Suppose we want the formation energy of Ga2PbO4 (Ama2) to be -2.3137 eV/atom, within 0.0400 eV/atom. At which share of Ga replaced by Al does this happen? We find out through calculations with PBEsol, run in VASP. Only 0, 25, 50, 75 and 100 % are available as settings for the runs, and any answer must be chosen from among them.

A first run at 0 % gives us -1.7317 eV/atom.

Since the first run sat at the edge of the available settings and its value was too high, all remaining candidates lie on one side. Of these, 50 % comes next, and it gives -2.1333 eV/atom.

From a linear estimate based on the latest two runs, the target should be reached at about 72 %. We choose 75 % as the nearest setting and obtain -2.3378 eV/atom.

The result lies within the tolerance, which means the search is finished. Reaching -2.3137 eV/atom took three runs.